The task is to find the biaxial strain in the (001) plane at which Co3SiSn3 (Cm) has a volume per atom of 16.474 Å³, within 0.020 Å³. Each trial is a PBEsol calculation in VASP 6.6.1. Only the settings -1, 0, +1 and +2 % can be computed. Intermediate values are not available.

Starting at 0 %, the result is 16.254 Å³.
Our value is too low at this stage. Since stretching a crystal usually gives it more volume, the next setting to try is +2 %, and it gives 16.463 Å³.
The value is now close enough to 16.474 Å³, and no further runs are needed.